We looked for the biaxial strain in the (0001) plane at which the volume per atom of SrCu5 (P6/mmm) comes to 16.65 Å³, give or take 0.04 Å³. All runs were done with PBE in VASP. The available runs cover 0, +1.5, +3 and +4.5 %, and nothing in between or beyond.

A first calculation at 0 % comes out at 16.36 Å³. So far the result is too low. We know that stretching a crystal usually gives it more volume, so the search moves to +3 %. That run gives 16.93 Å³. Going by a straight line through the last two runs, the target should be at about +1.5 %. Running at the nearest setting, +1.5 %, gives 16.66 Å³. This lands within the tolerance around the target of 16.65 Å³, so no further runs are needed.